We searched 11 crystals that contain titanium for one with a Fermi velocity of 3.1 ×10⁵ m/s, within 0.1 ×10⁵ m/s. Each candidate was calculated in turn with AM05 in VASP.

For each candidate, the mean nearest-neighbour distance is known from earlier calculations, as shown in the following table.

| candidate | mean nearest-neighbour distance (Å) |
|---|---|
| TiNbCN (R3m) | 2.147 |
| TiAl (WC type) | 2.835 |
| TiWN2 (P4/mmm) | 2.118 |
| TiMoCN (R3m) | 2.107 |
| TiSi (Cmmm) | 2.620 |
| TiNi (CsCl type) | 2.570 |
| TiTa (P4/mmm) | 2.754 |
| TiIrRuGe (P4mm) | 2.616 |
| TiAlNiCu (F-43m) | 2.550 |
| TiAs (rock salt) | 2.559 |
| TiP (rock salt) | 2.461 |

We guided the choice by a trend seen in earlier results for crystals that contain titanium. Those with a larger mean nearest-neighbour distance mostly show a lower Fermi velocity.

For TiSi, the first candidate, the Fermi velocity is 4.4 ×10⁵ m/s. To lower the result, we chose TiAl, whose mean nearest-neighbour distance is larger (2.835 Å). This gives 3.0 ×10⁵ m/s. The result lies within the tolerance. This crystal is the one sought for a target of 3.1 ×10⁵ m/s, found after two runs.